At which biaxial strain in the (100) plane does the volume per atom of Sn4Te3S5 (Cm) reach 25.5 Å³, within 0.1 Å³? We answer this with PBE+D3(BJ) calculations in VASP. Keep in mind that runs are possible only at -1.5, 0, +1.5 and +3 %.

The first run, at 0 %, gives 25.9 Å³. The current value is too high, and since stretching a crystal usually gives it more volume, we choose −1.5 % for the next run. It yields 25.5 Å³. This matches the target of 25.5 Å³ within the tolerance, so the search stops after two runs.